We have 12 crystals that contain zirconium and want one with a band gap of 1.993 eV, allowing 0.200 eV. Calculations with HSE06@PBE in GPAW 26.7.0 are made for one candidate at a time. The atomic positions and cell shapes come from an earlier relaxation with PBEsol. The following table gives the mean atomic mass of all candidates, known before the search begins.

| candidate | mean atomic mass (u) |
|---|---|
| ZrSn3O8 (P2) | 47.95 |
| ZrSi3O8 (Cmmm) | 25.29 |
| MgZr2PbS6 (Pmm2) | 60.63 |
| ZrHfO4 (Pmma) | 55.62 |
| K2Zr2Au2PN3 (Fmm2) | 72.76 |
| SrLa2ZrO6 (P2_1/c) | 55.27 |
| ZrS2 (Pca2_1) | 51.78 |
| ZrAl2PbO6 (P4/mmm) | 44.84 |
| ZrGeO4 (C2/m) | 37.98 |
| ZrHf2N4 (spinel) | 72.03 |
| ZrSiO4 (P2) | 30.55 |
| ZrSiO4 (F-43m) | 30.55 |

A useful guide comes from earlier results for crystals that contain zirconium. Those with a higher mean atomic mass mostly have a smaller band gap, so we pick candidates with this in mind.

First we calculate ZrSi3O8 and find 5.093 eV.

Since we are above the target, we choose a crystal with a higher mean atomic mass. ZrS2, at 51.78 u, gives 1.888 eV.

This value is within the tolerance, so this crystal is the one we wanted.